At which pressure does the density of AlAuI4 (R-3m) come to 6.964 g/cm³, within 0.020 g/cm³? Calculations with PBE+D3(BJ), run in the unnamed code, are used to find out. The settings open to calculation are limited to 0, 0.5, 1 and 2 GPa.

The search begins at 0 GPa, which gives 6.527 g/cm³. At this stage the result is too low. It is known that pressure raises the density, so the search moved to 1 GPa, which gave 6.761 g/cm³.

On a linear estimate from the two latest runs, the target lies near 1.87 GPa. The nearest setting is 2 GPa, giving 6.953 g/cm³. The result is within the tolerance, and no further runs are needed.